### Screening phosphorus-doped crystals for a chosen substitution energy

This section records a search among 14 phosphorus-doped crystals for one with a substitution energy of 2.64 eV, within 0.30 eV. Each candidate was calculated in turn with r2SCAN+rVV10 in the unnamed code.

Earlier calculations give the change in volume per atom of all candidates, as listed below.

| candidate | crystal structure | defect | change in volume (%) |
|---|---|---|---|
| GaN | zinc blende | P-doped, cell of 54 atoms | 2.44 |
| MgB2 | P6/mmm | P-doped, cell of 72 atoms | 1.37 |
| Sc2O3 | C2/m | P-doped, cell of 45 atoms | 2.90 |
| MoSeS | P-6m2 | P-doped, cell of 24 atoms | -1.27 |
| Ti2AlN | P6_3/mmc | P-doped, cell of 32 atoms | 3.61 |
| SiSnTe | P4/nmm | P-doped, cell of 24 atoms | -2.13 |
| SnO | P4/nmm | P-doped, cell of 32 atoms | 2.58 |
| GeNi2O4 | spinel | P-doped, cell of 56 atoms | 2.18 |
| ZnTe | zinc blende | P-doped, cell of 32 atoms | 1.28 |
| BaAl2O4 | P6_322 | P-doped, cell of 42 atoms | 5.43 |
| Ge2Sb2Te5 | P-3m1 | P-doped, cell of 36 atoms | -0.51 |
| Cu2O | Pn-3m | P-doped, cell of 48 atoms | -0.14 |
| ZnO | wurtzite | P-doped, cell of 48 atoms | 0.93 |
| YCuO2 | R-3m | P-doped, cell of 52 atoms | 1.58 |

For phosphorus-doped crystals, earlier results indicate that a larger change in volume per atom mostly goes with a higher substitution energy, and I chose the candidates with this in mind. A first run for P-doped BaAl2O4 gives 7.34 eV. That is too high, so I turned next to a crystal with a smaller change in volume per atom: P-doped YCuO2, whose change in volume per atom is 1.58 %. It gives 6.13 eV. Since the result is too high, the next candidate has a smaller change in volume per atom. I chose P-doped Ge2Sb2Te5 (-0.51 %), which gives 1.10 eV. A straight line through the last two results puts the target at a change in volume per atom of about 0.13 %. Of the remaining candidates, P-doped Cu2O comes nearest, at -0.14 %. It gives 1.59 eV. The result lies below the target, so the next candidate was P-doped ZnO, with a larger change in volume per atom of 0.93 %. Its result is 2.64 eV. This is the crystal sought, with a value that matches 2.64 eV within the tolerance.